### Matching a required band gap within a set of crystals of four elements

The task is to pick out, from 10 crystals of four elements, a crystal whose band gap is 1.36 eV within 0.05 eV. Candidates are run one after another with LDA in CP2K 2026.2.

The candidates and their formation energies, known from earlier runs:

| candidate | formation energy (eV/atom) |
|---|---|
| B5SbAs2P2 (Imm2) | −0.06 |
| AlBSbAs (Pmm2) | 0.15 |
| AlIn3Cu4O8 (C2/m) | −1.51 |
| Mg2MoN2Cl (P-6m2) | −0.84 |
| AlSiGeO6 (P2) | −2.33 |
| MgSi2GeAs4 (I-4) | −0.02 |
| ZrTiCo2As2 (P-4m2) | −0.93 |
| AlSbPN (P3m1) | −0.11 |
| AlCuBr2Cl2 (Cm) | −1.20 |
| K2MgZnF6 (Fm-3m) | −3.11 |

Earlier results for crystals of four elements show that those with a higher formation energy mostly have a smaller band gap. Used this to choose the next candidate.

1. The first crystal calculated is B5SbAs2P2, giving 0.47 eV.
2. That is below the target. Moved to a lower formation energy with ZrTiCo2As2, at −0.93 eV/atom. Result: 1.13 eV.
3. A straight line through the last two results puts the target at a formation energy of about −1.23 eV/atom. Nearest of those left is AlCuBr2Cl2, at −1.20 eV/atom, and it gives 1.37 eV.

This is the crystal sought (target 1.36 eV). Search stopped after three runs.